Which of 14 crystals of three elements has a density of 6.93 g/cm³, within 0.20 g/cm³? We answer this by calculating the density of one candidate after another with PBE in the unnamed plane-wave code. The table below gives the known mean atomic mass for every candidate.

| candidate | mean atomic mass (u) |
|---|---|
| LaSc3S (Pm-3m) | 61 |
| Cd5HgO6 (P-3m1) | 72 |
| SrB2Te4 (I422) | 89 |
| In3Sb2As (P6/mmm) | 110 |
| CrCdB3 (P4mm) | 39 |
| ScAl2N3 (Cmc2_1) | 23 |
| RbTlS (R3m) | 107 |
| In3Cd3O2 (P4mm) | 89 |
| ZnCd2S (P6/mmm) | 81 |
| Al3BP4 (C2/m) | 27 |
| Zn2Cd3O5 (C2) | 55 |
| MgBe2Te3 (Cm) | 71 |
| Sc3BN2 (P4/mmm) | 29 |
| Al3InSb4 (P3m1) | 85 |

The choice of candidates follows a trend from earlier results for crystals of three elements: a higher mean atomic mass mostly comes with a higher density. We start with CrCdB3, which gives 5.63 g/cm³. This is below the target, so a crystal with a higher mean atomic mass is next: LaSc3S, with 61 u. It gives 4.02 g/cm³. The value for LaSc3S lies further from the target than expected from the mean atomic mass. This shows that the mean atomic mass is not all that counts. The search proceeds. To raise the result, we select In3Sb2As, with a higher mean atomic mass of 110 u. Its value is 6.85 g/cm³. With a result matching 6.93 g/cm³, this crystal is the one sought, identified after three runs.